**Searching among crystals with the rock-salt structure that contain sulfur for a crystal with a chosen bulk modulus**

Target for this search: a bulk modulus of 63.80 GPa, within 2.00 GPa, among 14 crystals with the rock-salt structure that contain sulfur. Candidates are calculated in turn with PET-OMat-S in UPET. Listed here is volume per atom for the candidates, as found in earlier calculations.

\begin{tabular}{lr}
\hline
candidate & volume per atom (Å³) \\
\hline
MnS & 15.4 \\
ScS & 17.8 \\
YS & 21.1 \\
SnS & 25.0 \\
NiS & 13.2 \\
PbS & 27.0 \\
CeS & 23.1 \\
LaS & 25.4 \\
GeS & 20.1 \\
BaS & 33.7 \\
InS & 23.0 \\
AlS & 17.7 \\
CdS & 20.9 \\
MgS & 17.8 \\
\hline
\end{tabular}

For crystals with the rock-salt structure that contain sulfur, earlier results indicate that bulk modulus mostly falls where volume per atom is larger. The search uses this to pick candidates.

1. A first calculation on NiS yields 119.33 GPa.
2. Since the result is above the target, PbS is chosen next for its larger volume per atom of 27.0 Å³. Its result is 48.99 GPa.
3. From the last two results, a straight line points to a volume per atom of about 24.1 Å³. Closest to that is SnS, with 25.0 Å³, which gives 53.21 GPa.
4. Next, GeS is chosen, since its volume per atom of 20.1 Å³ lies nearest to the 20.0 Å³ given by a straight line through the last two results. It gives 63.70 GPa.

With this result the crystal that was looked for has been found.